Among 11 crystals that contain indium, the one with an elastic constant C11 of 114.2 GPa, within 5.0 GPa, is sought. The elastic constant C11 is calculated for one candidate at a time with MACE-MPA-0 in MACE 0.3.16. The following table lists the volume per atom of the candidates as determined in earlier calculations.

```
candidate   structure  volume per atom (Å³)
InBN2            P3m1                  10.6
AlInCu2O4       P-3m1                  12.3
GaInAg2S4       I-42m                  23.7
CaIn2Se4        I-42m                  32.9
Sc4GaIn         P-6m2                  22.1
GaInN2           P3m1                  13.8
InAu        CsCl type                  21.2
AlInBiP          P3m1                  28.3
Y2InTl5        I4/mmm                  26.9
AlGa2InSb4       P3m1                  31.3
Al2InAs3         P3m1                  25.2
```

The choice of the next candidate was guided by earlier results for crystals that contain indium, according to which the elastic constant C11 mostly falls as the volume per atom rises.

The search is started with Y2InTl5, which gives 85.6 GPa. As the value falls short of the target, a candidate with a smaller volume per atom is chosen, namely Sc4GaIn (22.1 Å³), which yields 115.6 GPa. This crystal is thus the one sought, and no further candidates were calculated. In total, two runs were made.